Among 15 crystals that contain sulfur, we want the one that reaches a maximum zone-centre phonon frequency without LO shift of 464.02 cm⁻¹, within 8.00 cm⁻¹. We compute the maximum zone-centre phonon frequency without LO shift with PET-OMat-S+D3(BJ) in UPET, one crystal after another. From earlier calculations we already have the volume per atom of each candidate, and we put them in a table.

```
candidate,volume per atom (Å³)
Ge3SeS5 (P3m1),20.24
In2SeS (P-6m2),27.86
YPS4 (I-4),22.28
Al2AgAuS4 (P222_1),20.67
Cd4TeS3 (P-4m2),27.37
WMo3S8 (P-6m2),17.52
ZrSn4S10 (P-3m1),22.45
Ga4TeSe2S (P3m1),24.97
ZrSnSe2S2 (P-3m1),23.37
MgZn4Se4S (R3m),22.61
Ga8Te2Se3S3 (P3m1),24.61
Mg6Te2Se3S (P3m1),27.41
Cu2WSe2S2 (P2),21.76
Mg5TeSe2S2 (R3m),25.62
La2SO2 (P-3m1),19.41
```

For crystals that contain sulfur, earlier results tell us something useful: when the volume per atom is larger, the maximum zone-centre phonon frequency without LO shift is mostly lower. So we let the volume per atom steer the search.

Our first calculation, for Ga4TeSe2S, gives a maximum zone-centre phonon frequency without LO shift of 308.39 cm⁻¹. The result is below the target, so we go for a smaller volume per atom. With La2SO2, at 19.41 Å³, we get 400.57 cm⁻¹. That lands too low. We choose WMo3S8, which has a smaller volume per atom of 17.52 Å³, and get 461.85 cm⁻¹. This crystal fits 464.02 cm⁻¹, and the search ends here after three runs.